The task was to identify, among 13 lutetium-doped crystals, a crystal with a change in volume per atom of 3.14 % ± 0.20 %. I calculated candidates one by one using PBEsol in VASP 6.6.1.

The table below gives the distance to the site's neighbours of each candidate, taken from earlier calculations.

| candidate | crystal structure | defect | mean distance to neighbours (Å) |
|---|---|---|---|
| BaSrPt2As2 | P-3m1 | Lu-doped, cell of 24 atoms | 3.288 |
| RbYF4 | R-3m | Lu-doped, cell of 24 atoms | 2.248 |
| NaScO2 | I4_1/amd | Lu-doped, cell of 32 atoms | 2.236 |
| CaMgZn4As4 | P2/m | Lu-doped, cell of 40 atoms | 2.872 |
| La3Al | Cu3Au type | Lu-doped, cell of 32 atoms | 3.400 |
| SrO | rock salt | Lu-doped, cell of 32 atoms | 2.323 |
| ScCd3 | P6_3/mmc | Lu-doped, cell of 24 atoms | 3.115 |
| TaSi4C5 | P3m1 | Lu-doped, cell of 40 atoms | 2.182 |
| TiN | rock salt | Lu-doped, cell of 32 atoms | 2.195 |
| La2InRu6Si3 | Pmm2 | Lu-doped, cell of 24 atoms | 3.432 |
| LaCeO2 | R-3m | Lu-doped, cell of 28 atoms | 2.328 |
| La2TaNbO8 | P2 | Lu-doped, cell of 24 atoms | 2.380 |
| SrTiO3 | I4/mcm | Lu-doped, cell of 40 atoms | 2.117 |

Earlier results for lutetium-doped crystals link the two properties: a larger distance to the site's neighbours mostly means a smaller change in volume per atom. I pick the candidate accordingly.

1. I started with Lu-doped RbYF4 and obtained -1.26 %.
2. The result is below the target. Next came Lu-doped SrTiO3, with a smaller distance to the site's neighbours of 2.117 Å, which gave 3.12 %.

That matches the target of 3.14 % within the tolerance, so this is the crystal I was after.